### Biaxial strain in its plane required for a specified band gap in ZnWO4 (single layer)

Target: a band gap of 3.42 eV for ZnWO4 (single layer), tolerance 0.01 eV. Variable: biaxial strain in its plane. Calculations: PBEsol in CP2K 2026.2. The accessible settings are limited to -1, 0, +1 and +2 %.

Starting at +2 %, the calculation gives 3.40 eV. Result of the first run, made at an extreme setting: too low. This leaves settings on one side only. 0 % is run next and gives 3.52 eV.

Results at 0 % and +2 % bracket the target. The next run is at +1 %, which lies between them, and gives 3.46 eV. The results for the adjacent settings +1 % and +2 % enclose 3.42 eV, yet each lies outside the tolerance. The closest result belongs to +2 % and amounts to 3.40 eV. Joining the two results by a straight line gives an estimate of about +1.7 % for the target.